The question addressed here was at which share of N replaced by C the density of states near the Fermi level of ZrN (rock salt) would equal 0.250 states/eV per atom to within 0.008 states/eV per atom. It was answered with PBEsol calculations in the unnamed plane-wave code. The grid of settings comprised 0, 25, 50, 75 and 100 % only.

Starting at 100 %, we obtained 0.159 states/eV per atom.
A value that was too low came from the first run, which used an extreme setting. The remaining settings all lay on one side, so 50 % was taken next, with a result of 0.255 states/eV per atom.
This was within the tolerance, and the search ended.
An interpolation of the results indicated that exactly 0.250 states/eV per atom would be obtained at roughly 52.6 %.